The refractive index of MgF2 (P4_2/mnm) depends on the share of Mg replaced by Zn. We look for the share of Mg replaced by Zn at which it equals 1.43, within 0.01. All runs use r2SCAN in the unnamed code. The calculations are limited to the settings 0, 25, 50, 75 and 100 %.

At 0 %, the calculation gives 1.40.
A first result below the target at the outermost setting leaves only one direction open. The search therefore turns to 25 % and finds 1.43.
The tolerance is met. The search took two runs.